## Matching a required minimum direct gap within a set of crystals that contain magnesium

Among 11 crystals that contain magnesium, one is sought whose minimum direct gap equals 1.382 eV within 0.100 eV. The candidates are calculated one after the other with HSEsol in VASP 6.6.1. The crystal structures had been relaxed with r2SCAN before these calculations. For each candidate, the already known mean atomic mass is listed below.

| candidate | structure | mean atomic mass (u) |
|---|---|---|
| MgSn2TeO6 | Fm-3m | 49 |
| MgCdSnS3 | P3m1 | 59 |
| MgPb2TeO6 | Fm-3m | 66 |
| MgZn4S5 | R3m | 45 |
| MgPb2SeS2 | I4/mmm | 97 |
| MgB2C2 | Pnnm | 14 |
| Mg3Hg2Te5 | I-4m2 | 111 |
| Mg3Ti2O7 | Cmc2_1 | 23 |
| Mg2VInO6 | Cc | 31 |
| MgHfAl2O6 | R32 | 35 |
| MgTe | NiAs type | 76 |

The choice is guided by earlier results for crystals that contain magnesium: where the mean atomic mass is higher, the minimum direct gap mostly takes a smaller value. Starting with MgSn2TeO6, the calculated minimum direct gap is 3.179 eV. Since the value is too high, a candidate with a higher mean atomic mass is chosen, namely MgPb2SeS2 (97 u). The calculation gives 1.780 eV. The last two results suggest, by a linear estimate, a mean atomic mass of about 111 u. Mg3Hg2Te5 is closest among those left, at 111 u. It yields 1.314 eV. The result matches the target of 1.382 eV within the tolerance, so this crystal is the one looked for, found after three runs.